**Finding the biaxial strain in the (11-20) plane that gives CrTe (NiAs type) the wanted strain normal to the plane**

At what biaxial strain in the (11-20) plane does CrTe (NiAs type) reach a strain normal to the plane of 0.8 %, within 0.2 %? To find out, I run calculations with LDA in CP2K. For reference, the settings that can be run are -2.4, -1.2, +1.2 and +2.4 %. Values in between cannot be computed directly.

The first run, at +1.2 %, gives -0.9 %. The value so far is too low. Since a crystal that is stretched in a plane usually gets thinner across it, the next run moves to -1.2 %, which gives 0.8 %. The target of 0.8 % is now met within the tolerance, so the search ends after two runs.